The task is to find the biaxial strain in the (001) plane at which the maximum atomic spin moment of Fe6NiPd (P4/mmm) reaches 2.583 μB, within 0.005 μB. We answer it with PBEsol calculations in GPAW. Calculations are available only at -4.5, -3, -1.5 and 0 %, so the answer has to be chosen from among these settings.

A first calculation at 0 % yields 2.674 μB.

We started at one end of the available settings, and the value there is too high. Only the settings on the opposite side can help, so the next run uses -1.5 % and yields 2.651 μB.

This moved towards the target but fell short, so we go further, to -3 %, and obtain 2.601 μB.

The last step went the right way but not far enough, so the next run is at -4.5 %, further on. It gives 2.582 μB.

This is within the tolerance, so the search ends here after four runs.

An interpolation between the runs puts exactly 2.583 μB at roughly -4.42 %.